Using SevenNet-0 in SevenNet, the thickness of a film with (100) faces was adjusted from run to run to bring the mean nearest-neighbour distance of KLaTiO4 (P4/nmm) to 2.08 Å, within 0.01 Å. The available settings are limited to 3.8, 5.7, 7.6 and 9.5 Å.

Run 1 is at 5.7 Å and gives 2.10 Å. Too high so far. To establish the direction, a second point is taken at 9.5 Å, which yields 2.12 Å. The result moved further from the target. A run on the opposite side, at 3.8 Å, gives 2.08 Å. That lies close enough to 2.08 Å, and the search stops after three runs.